## Tuning the density of GdGa3O6 (Cm) by biaxial strain in the (001) plane

Which biaxial strain in the (001) plane gives GdGa3O6 (Cm) a density of 5.975 g/cm³, within 0.010 g/cm³? Runs with PBE in VASP 6.6.1 are used to find it. Runs are available only at 0, +1.2, +2.4 and +3.6 %.

Starting at 0 %, the calculation gives 6.080 g/cm³.
So far the result is too high. Because stretching a crystal usually lowers its density, the search moved to +2.4 %. That run gave 5.879 g/cm³.
The last two runs, joined by a straight line, point to about +1.3 %. The next run is at +1.2 %, the nearest setting. It gives 5.978 g/cm³.
The target of 5.975 g/cm³ is reached within the tolerance. The search ends here after three runs.